Question: at which biaxial strain in the (0001) plane does the mean nearest-neighbour distance of GaBAsN (P-6m2) reach 1.9189 Å, within 0.0020 Å? Calculations with PBE+D3(BJ) in VASP are used to answer it. For this search, runs are limited to -1, -0.5, 0, +0.5 and +1 %.

The first run, at 0 %, gives 1.9006 Å. So far the result is too low. It is known that stretching a crystal usually moves its atoms apart. The next setting is therefore +1 %, and it yields 1.9197 Å.

With this result inside the tolerance of the target, the search is complete. Interpolated between the calculated points, exactly 1.9189 Å lies at about +0.958 %.